## Adjusting the biaxial strain in the (001) plane to set the volume per atom of SiGe2Sn3N8 (Pm)

For SiGe2Sn3N8 (Pm), the question is which biaxial strain in the (001) plane brings the volume per atom to 14.4 Å³, within 0.1 Å³. Runs with r2SCAN in VASP settle it. Only a discrete set of settings can be examined here, namely -2, -1, 0, +1 and +2 %.

Starting at 0 %, we find 14.1 Å³. It helps here to recall that stretching a crystal usually gives it more volume. The value obtained so far is too low, so the next run uses +1 %, on the side this indicates, and yields 14.2 Å³. Drawing a straight line through the last two results, we expect the target at about +3.0 %. The closest setting we can use is +2 %. It gives 14.4 Å³. With this result inside the tolerance, the search is complete. It took three runs.